# Finding the biaxial strain in its plane at which Bi2Te2Se (single layer) reaches a target minimum direct gap

Here the biaxial strain in its plane is varied until the minimum direct gap of Bi2Te2Se (single layer) comes to 1.09 eV, allowing 0.01 eV either way. Each run is a PBEsol calculation in GPAW. Only the following settings can be run: 0, +0.8, +1.6 and +2.4 %.

At 0 % the result is 1.16 eV. At an end of the range, the first value was too high. There is nothing further out to try, so the search steps inward to +1.6 %, where the value is 1.09 eV. That counts as a match for the target, and the search is finished after two runs.